## Worked example: searching crystals that contain arsenic for a target density

We are looking for a density of 5.513 g/cm³, within 0.090 g/cm³, among 15 crystals that contain arsenic. The density is calculated for one crystal at a time, with revPBE+D3(BJ) in SIESTA. The candidates and their known mean atomic mass are as follows.

```
candidate           mean atomic mass (u)
Ga3AsP2 (P3m1)                      57.7
AlInSbAs (Pm)                       84.6
Al2AsP (P-4m2)                      40.0
In3AsP2 (P3m1)                      80.2
CaZn2As2 (P-3m1)                    64.1
InAs (zinc blende)                  94.9
Ga3SbAs2 (Imm2)                     80.1
In3SbAsP (Imm2)                     95.4
In4AsP3 (P-43m)                     78.4
GaInAs2 (R3m)                       83.6
In4As3P (P-43m)                     89.4
Al3AsP2 (P3m1)                      36.3
Al2InAs3 (P3m1)                     65.6
Ga3SbAsP (Imm2)                     72.8
In2AsP (P-4m2)                      83.9
```

To choose the next candidate, we use a trend from earlier results for crystals that contain arsenic: where the mean atomic mass is higher, the density is mostly higher too. First up is In2AsP, with a result of 5.150 g/cm³. Being below the target, the result points to a higher mean atomic mass. For InAs (mean atomic mass 94.9 u), the calculation gave 5.503 g/cm³. So this crystal is the one we were looking for.